Search over strain along [0001] under uniaxial stress for AlGaIn2O6 (R3). Goal: minimum direct gap = 1.903 eV within 0.005 eV. Runs: PBE, VASP. Runs are available only at 0, +1, +2 and +3 %.

At 0 %: 1.972 eV.

Result of the first run is above the target. That run already sat at the limit of the range, so the search can only move one way. +2 % gives 1.906 eV.

That meets the tolerance. No further runs needed.